# Finding the thickness of a film with (10-10) faces at which ZnO (wurtzite) has a desired surface energy

Calculations with PBE in the unnamed plane-wave code were used to locate the thickness of a film with (10-10) faces at which the surface energy of ZnO (wurtzite) came to 0.845 J/m², within 0.001 J/m². Only the settings 5.7, 8.5, 11.4 and 14.2 Å were available for the calculations.

The starting point was 5.7 Å, with a result of 0.764 J/m². An extreme setting was used first, and its result was too low. This left settings on one side only. Of these, 11.4 Å was calculated next, with a result of 0.843 J/m².

Since the last change was in the correct direction but too small, we continued to 14.2 Å and obtained 0.845 J/m². This met the target of 0.845 J/m² within the tolerance, completing the search after three runs.